# Search among crystals of space group P6_3mc for a target band gap

Using LDA (VWN) in FLEUR MaX-R8.1, we calculate the band gap of 8 crystals of space group P6_3mc one by one until one reaches 0.230 eV within 0.040 eV. The structures used here had been relaxed with r2SCAN.

The candidates and their known mean atomic masses are listed below.

| candidate | mean atomic mass (u) |
|---|---|
| HfSiC2 | 57.65 |
| SiC | 20.05 |
| HfSi2C3 | 45.12 |
| ZnHgS2 | 82.52 |
| TiSi2C3 | 23.34 |
| ZnHgSe2 | 105.98 |
| ZrSiC2 | 35.83 |
| ScAuGe | 104.85 |

Earlier results for crystals of space group P6_3mc show that those with a higher mean atomic mass mostly have a smaller band gap. This guides the choice.

1. Starting with SiC, we obtain a band gap of 1.978 eV.
2. Since the value is too high, we pick ScAuGe, whose mean atomic mass is higher at 104.85 u. The result is 0.000 eV.
3. Too low. We move to a lower mean atomic mass and take ZnHgS2 (82.52 u), which gives 0.215 eV.

That matches the target of 0.230 eV, so this crystal is the one sought. The search ends after three runs.